Target mean nearest-neighbour distance among crystals of space group P3m1

Candidates are taken from 13 crystals of space group P3m1 and calculated one by one with UPET at the PET-OMat-S level, until one has a mean nearest-neighbour distance within 0.030 Å of 2.422 Å.

Known values of mean atomic mass for all candidates:

```
candidate   mean atomic mass (u)
VAl2SbO8                   29.55
Al3In3As5P                 69.25
Mg5Zn3SeS7                 38.82
Cd2PbTe3                  135.80
GaIn3As4                   89.23
Mg5In3                     58.25
Zn4Be4SeS7                 37.56
Zn5CdSeS5                  56.55
Al2SbP                     51.67
Si14GeC                    29.86
CoAuSn2                   123.33
TaW3Mo2N6                  84.03
Ta2W4CN5                   98.28
```

Trend used for selection, valid for crystals of space group P3m1: a higher mean atomic mass usually goes with a larger mean nearest-neighbour distance, according to earlier results.

The first candidate is Si14GeC. Its mean nearest-neighbour distance is 2.281 Å.

The value is too low. Mg5Zn3SeS7, whose mean atomic mass is higher at 38.82 u, is calculated next and gives 2.425 Å.

The result matches 2.422 Å, so this crystal is the one sought. The search ends after two runs.